### Screening crystals that contain aluminium for a prescribed formation energy

Among 11 crystals that contain aluminium, we look for one with a formation energy of −0.441 eV/atom within 0.060 eV/atom. The formation energy is calculated for one candidate at a time with LDA in VASP 6.6.1. We list the volume per atom of the candidates in the table below. The values are taken from earlier calculations.

\begin{tabular}{lrr}
\hline
candidate & structure & volume per atom (Å³) \\
\hline
AlIn5N6 & P31m & 14.169 \\
TiAl3 & I4/mmm & 15.210 \\
AlPbTe3 & P-31m & 30.242 \\
Ta3Al5W2 & P4/mmm & 15.567 \\
Sc2AlGa2InN6 & C2 & 10.173 \\
Al2PdRu & P4/mmm & 13.291 \\
LaYAl2O6 & P-3m1 & 12.223 \\
Al10CoMo & R-3 & 14.527 \\
Al5Cu & P2/m & 14.908 \\
YAl4GaN6 & P3m1 & 11.453 \\
Al4TeSe2S & R3m & 24.546 \\
\hline
\end{tabular}

Among crystals that contain aluminium, a larger volume per atom mostly goes with a higher formation energy. This is known from earlier results. We use it to choose the next candidate.

The search starts with Al2PdRu, which gives −0.872 eV/atom. Since the value is too low, Ta3Al5W2 is taken next for its larger volume per atom of 15.567 Å³. The result is −0.082 eV/atom. A linear estimate from the last two results places the target near a volume per atom of 14.533 Å³. The closest remaining candidate is Al10CoMo, at 14.527 Å³, which gives −0.145 eV/atom. The value lies above the target. The next choice is AlIn5N6, with a smaller volume per atom of 14.169 Å³. It gives −0.440 eV/atom. This crystal is the one that was sought. Its value matches the target of −0.441 eV/atom within the tolerance.